## Search among single layers for a specified effective hole mass

Among 11 single layers, the one with an effective hole mass of 0.470 mₑ, within 0.080 mₑ, was sought. The effective hole mass was calculated for one candidate at a time with PBEsol in GPAW.

The following table gives the minimum direct gap of the candidates, taken from earlier calculations.

```
candidate      minimum direct gap (eV)
GeO                                2.1
TiSn3S8                            0.9
GaSBr                              1.5
Ti2Se3S                            0.4
CdBiClO2                           3.2
Al4TeSeS2                          1.2
Sc2Sb2Te2SeS3                      1.2
YCl3                               5.0
Sn4SeS7                            1.4
BiSb5Te7Se2                        0.8
AlGaTl2Te2Se2                      0.8
```

Earlier results for single layers show that those with a larger minimum direct gap mostly have a larger effective hole mass. This relation was used to guide the choice of candidates. For Al4TeSeS2, the first candidate, the calculation gave 0.224 mₑ. A crystal with a larger minimum direct gap was needed after this low value, and GaSBr, at 1.5 eV, was calculated, giving 0.423 mₑ. The result matches the target of 0.470 mₑ, and the search among the crystals was ended.